We look for the pressure that gives SiC (wurtzite) a minimum direct gap of 5.859 eV, within 0.009 eV. Each run is a PBE0 calculation in PySCF. The crystal structures were relaxed beforehand with another method, PBEsol. Pick the setting from this list: 0, 5, 10 and 20 GPa. Other values cannot be run.

We start at 5 GPa. The result is 5.911 eV. The result is above the target. To find the direction, we run at 10 GPa. This gives 5.958 eV. A straight line through the last two points crosses the target near −0.5 GPa. The closest setting we can run is 0 GPa. It gives 5.861 eV. This is within the tolerance, so the search ends.